Target for TaN (P-62m): a volume per atom of 11.312 Å³, within 0.020 Å³. I vary the biaxial strain in the (10-10) plane and calculate each setting with r2SCAN in VASP. I can only run the calculations at -1.5, -0.75, 0, +0.75 and +1.5 %.

First run at 0 %: 11.413 Å³. The value so far is too high. Since stretching a crystal usually gives it more volume, I moved to -0.75 %, which gives 11.301 Å³. The result matches the target of 11.312 Å³ closely enough, so I end the search. By interpolation between runs, I put the exact crossing of 11.312 Å³ at about -0.676 %.